We seek the biaxial strain in the (100) plane at which Ta2O5 (Cmmm) has a density of 7.45 g/cm³. A deviation of 0.02 g/cm³ is accepted. The density is calculated with HSE06, using the unnamed code. The choice of setting is limited. A run can be made at 0, +1.2, +2.4 and +3.6 % only.

At +2.4 %, the starting point, the value is 7.40 g/cm³.
The current value is too low. We recall that stretching a crystal usually lowers its density. This points to +1.2 % as the next setting, and the calculation gives 7.52 g/cm³.
No available setting meets the target. The results for +1.2 % and +2.4 % enclose 7.45 g/cm³, yet both fall outside the tolerance. Of these, +2.4 % comes nearest, with 7.40 g/cm³. Linear interpolation places the target at about +1.9 %.